Goal: an electron affinity of 3.623 eV ± 0.030 eV for In2Se3 (Imm2), by varying the thickness of a film with (100) faces. Calculations: PBE, GPAW 26.7.0 with local orbitals. The available settings are 4.2, 6.2, 8.3 and 10.4 Å, and no others.

A first run at 6.2 Å yields 3.962 eV. Too high, but which way to go is not yet known. At 10.4 Å: 4.224 eV. Reversing direction, the run at 4.2 Å gives 3.614 eV. This is within the tolerance of the target, so the search ends.